The question was which strain along [1-100] under uniaxial stress gave SnC (P6_3mc) a density of 6.75 g/cm³, within 0.01 g/cm³. It was answered with calculations using PET-MAD-S 1.6 in UPET. The workflow allowed runs at -2.4, -1.6, -0.8 and 0 % and at no other settings.

The first run, at -2.4 %, gave 6.84 g/cm³. The run left the value too high. As stretching a crystal usually lowers its density, the setting was moved to -1.6 %, and the result was 6.81 g/cm³. A linear estimate from the last two runs put the target at about 0.00 %, so the next run was made at the nearest available setting, 0 %. It gave 6.75 g/cm³. This value was accepted as within the tolerance, which ended the search.